### Determination of the biaxial strain in the (001) plane at which TaC (rock salt) attains a target Fermi velocity

The aim is to find the biaxial strain in the (001) plane at which the Fermi velocity of TaC (rock salt) equals 9.63 ×10⁵ m/s to within 0.01 ×10⁵ m/s. Calculations were performed with PBEsol in the unnamed code. Calculations are available only at -0.8, 0, +0.8 and +1.6 %.

The initial calculation at +1.6 % yields 9.40 ×10⁵ m/s.

An end setting was used first and its value is too low. Only one side is left to search, and 0 % comes next, with 9.62 ×10⁵ m/s.

The result agrees with the target of 9.63 ×10⁵ m/s within the tolerance, so no further runs were made.